The task is to find, among 8 elemental crystals, one with a product of resistivity and mean free path of 8.49 ×10⁻¹⁶ Ω m² within 0.20 ×10⁻¹⁶ Ω m². The product of resistivity and mean free path is calculated with PBE+D3(BJ) in VASP, candidate by candidate. Earlier calculations have already provided the Fermi velocity of every candidate:

```
candidate,structure,mean Fermi velocity (×10⁵ m/s)
Sn,fcc,15.0
Tl,fcc,10.6
K,bcc,8.4
Tl,bcc,12.5
Sn,hcp,12.6
Cu,fcc,11.0
Ca,fcc,3.6
Sn,bcc,14.9
```

For elemental crystals, earlier results link a higher Fermi velocity mostly to a smaller product of resistivity and mean free path. The next candidate is chosen accordingly.

The first candidate is Sn (bcc), with a product of resistivity and mean free path of 5.69 ×10⁻¹⁶ Ω m². Too low. We move to a lower Fermi velocity and take Sn (hcp) (12.6 ×10⁵ m/s), which gives 6.85 ×10⁻¹⁶ Ω m². A straight line through the last two results puts the target at a Fermi velocity of about 9.3 ×10⁵ m/s. Of the remaining candidates, K comes nearest (8.4 ×10⁵ m/s) and gives 21.30 ×10⁻¹⁶ Ω m². The last two results, joined by a straight line, point to a Fermi velocity near 12.1 ×10⁵ m/s. Among those left, Tl (bcc) at 12.5 ×10⁵ m/s is closest, and it gives 9.36 ×10⁻¹⁶ Ω m². With all four runs done, the search has not reached its target of 8.49 ×10⁻¹⁶ Ω m². The Fermi velocity sought should fall between 12.5 ×10⁵ m/s and 12.6 ×10⁵ m/s, as the results and the search rule indicate, but the untried candidates all lie outside that range. The closest value, 9.36 ×10⁻¹⁶ Ω m², belongs to Tl (bcc).